Calculations with PET-OMat-S in UPET 0.3.1 serve to find the biaxial strain in the (001) plane that brings the in-plane stress of ZrCS (C2/m) to −4.937 GPa, to within 0.400 GPa. Calculations are available only at -2, -1, +1 and +2 %, so the answer must be chosen from these settings.

The first run, at −1 %, gives −2.314 GPa. The value so far is too high. Since more stretching needs more tensile stress, the next run uses −2 %, which gives −4.754 GPa. This meets the target of −4.937 GPa within the tolerance, and no further runs are needed.